### Adjusting strain along [001] under uniaxial stress to reach a target band gap for Ba3HfTi2O9 (Amm2)

Calculations with SCAN in VASP 6.6.1 are used to find the strain along [001] under uniaxial stress that gives Ba3HfTi2O9 (Amm2) a band gap of 3.10 eV, with a tolerance of 0.01 eV. The geometries were taken from earlier relaxations with r2SCAN. Runs are available at -2.4, -1.2, 0, +1.2 and +2.4 % and at no intermediate or further settings.

The first calculation is done at 0 % and gives 2.99 eV. This is too low. Since one run does not show which direction to go, a second run is made at +1.2 %. It gives 3.05 eV. A straight line through the last two runs reaches the target at about +2.2 %. The nearest available setting is +2.4 %, which gives 3.10 eV. At +2.4 %, the result of 3.10 eV meets the target of 3.10 eV. In total three runs were needed.